Which biaxial strain in its plane gives GeSe (single layer) a minimum direct gap of 2.096 eV, within 0.020 eV? Runs with GLLB-SC in GPAW settle the question. Before these calculations, the structures had been relaxed with PBE. Calculations are available only at the following settings: -2, -1, 0, +1 and +2 %.

The search begins at -2 %, with a result of 1.586 eV. Since the first run sat at the edge of the available settings and fell short, the next run uses -1 % from the remaining side. The result is 1.758 eV. A straight line through the two latest runs gives about +1.0 %. Rounded to the nearest setting, +1 %, the run yields 2.023 eV. Drawing a straight line through the last two results puts the target near +1.6 %. At +2 %, the nearest setting, the value is 2.142 eV. Between the adjacent settings +1 % and +2 % the result passes through 2.096 eV, but neither setting gives a value within the tolerance. The best available choice is +2 %, at 2.142 eV. The target would be reached at about +1.6 % on a straight line between the two results.